Searching crystals of three elements for a target effective electron mass

Among 12 crystals of three elements, we want one whose effective electron mass is 1.031 mₑ, within 0.030 mₑ. The effective electron mass is calculated for each candidate in turn, with optB88-vdW in CP2K 2026.2. Before these calculations, the structures were relaxed with a different method, PBE.

For each candidate, the band gap from earlier calculations is listed below.

\begin{tabular}{lrr}
\hline
candidate & structure & band gap (eV) \\
\hline
Sc5InN6 & C2/m & 0.79 \\
HfSi4C5 & P3m1 & 1.15 \\
Li2TiO3 & C2/c & 2.48 \\
Al4PN3 & Pm & 0.62 \\
CsAu2Br3 & Cmcm & 1.29 \\
Zr3Sn3N8 & Imm2 & 0.94 \\
MgZn5O6 & P31m & 1.12 \\
TiSiC2 & P6\_3mc & 1.23 \\
GaInO3 & R32 & 1.35 \\
Mg2Pb3Se5 & I4/mmm & 0.70 \\
Al3InAs4 & R3m & 0.77 \\
Sr3Ti2O7 & I4/mmm & 1.91 \\
\hline
\end{tabular}

For crystals of three elements, earlier results point to a trend: the band gap and the effective electron mass mostly rise together. So a larger band gap suggests a larger effective electron mass, and we pick accordingly.

We start with GaInO3. Its effective electron mass is 0.161 mₑ. That is too low, so we move to a crystal with a larger band gap: Li2TiO3, at 2.48 eV. It gives 1.045 mₑ. This crystal fits the requirement, which wraps up the search after two runs.